## Finding the biaxial strain in the (001) plane at which SnSiO4 (Cmmm) reaches a target band gap

At what biaxial strain in the (001) plane does SnSiO4 (Cmmm) reach a band gap of 2.07 eV, within 0.03 eV? Calculations with PBEsol in VASP 6.6.1 can answer that, as follows. The set of settings is fixed at -3, -2, -1 and 0 %, and runs outside that set are not possible.

I started at -1 %, which gives 2.24 eV. Since the result is too high and a single run cannot tell the direction, I checked 0 % as well. The result there is 2.07 eV. This result is close enough to 2.07 eV, and the search ends after two runs.